Calculations with PBE+SOC in FLEUR locate the biaxial strain in its plane that brings the minimum direct gap of WSeS (single layer) to 1.46 eV, within 0.02 eV. Structures had previously been relaxed with PBEsol. Values exist only at -1.6, -0.8, 0, +0.8 and +1.6 %, with no intermediate settings.

A first calculation at 0 % yields 1.56 eV.

This is too high, and the direction is not yet known, so a second run is made at +0.8 %, giving 1.45 eV. This is within the tolerance of the target, and the search ends.